One of 10 crystals that contain gallium is to be found whose band gap is 1.3 eV, to within 0.1 eV. AM05 calculations in VASP 6.6.1 treat one candidate at a time.

The mean atomic mass of each candidate is already known:

| candidate | structure | mean atomic mass (u) |
|---|---|---|
| TaNbGaCo3 | P-6m2 | 86.73 |
| ScGaN2 | Fd-3m | 35.67 |
| SrAl2GaAs | P3m1 | 57.25 |
| NbGaO4 | P-4m2 | 37.77 |
| GaN | wurtzite | 41.87 |
| BaGa3Pt | I4mm | 108.32 |
| Nb6AlGa | Pm-3 | 81.77 |
| LiGaSeS | I2_12_12_1 | 46.92 |
| Ga3CuP2S2 | P-4m2 | 49.85 |
| GaP | rock salt | 50.35 |

In earlier results for crystals that contain gallium, mean atomic masses and band gaps mostly move in opposite directions. A higher mean atomic mass thus suggests a smaller band gap. The search starts with GaP, which gives 0.0 eV. Too low, so next a crystal with a lower mean atomic mass: ScGaN2, at 35.67 u. It gives 1.3 eV. The target of 1.3 eV is met by ScGaN2, at 1.3 eV.